Task: find the biaxial strain in the (0001) plane at which GaInP2 (P3m1) has a band gap of 1.51 eV (tolerance 0.02 eV). Calculations are run with HSE06@PBE in GPAW. Relaxation of the structures had been done with PBEsol in advance. Runs are possible only at the following settings: -2.4, -1.2, 0, +1.2 and +2.4 %.

The search begins at 0 %, which gives 1.40 eV.

Too low, but one run does not show which way to go. At −2.4 %, 1.57 eV is obtained.

The last two runs, joined by a straight line, put the target near −1.6 %. At −1.2 %, the nearest available setting, 1.51 eV is obtained.

The result lies within the tolerance of the target, so the search was ended after three runs.